The task was to identify, among 16 crystals that contain tantalum, a crystal with a density of 7.37 g/cm³ ± 0.30 g/cm³. I calculated candidates one by one using r2SCAN in VASP. Known mean atomic mass of the candidates:

```
candidate,mean atomic mass (u)
Ta4WN5 (P-6m2),97.77
TiTaVN3 (Imm2),53.63
Ta2Nb5VN8 (P3m1),61.84
TaW2Si6 (C2/m),79.68
TaVN2 (Pmm2),64.98
TaVNi6 (P2_1/m),73.01
Ti2TaSiC2 (P-6m2),54.80
Hf3TaC4 (Pm-3m),95.56
Hf3Ti2TaN6 (C2/m),74.68
Ta2O5 (Pmmn),63.13
TiTaW2 (Cmm2),149.12
ZrTa5C6 (P-3m1),89.00
Ba2TaGaO6 (Fm-3m),62.13
TiTa3C2 (C2/m),102.46
HfTaWC (P-6m2),138.82
Zr3Ta3Mo2Si4 (Amm2),93.40
```

Among crystals that contain tantalum, earlier results indicate that a higher mean atomic mass usually comes with a higher density. This tells me which candidate to try.

I began with Ta2Nb5VN8, whose density I calculated as 8.04 g/cm³. Since the value exceeds the target, I took Ti2TaSiC2, whose mean atomic mass is lower at 54.80 u. The result was 7.41 g/cm³. This crystal is the one I was looking for.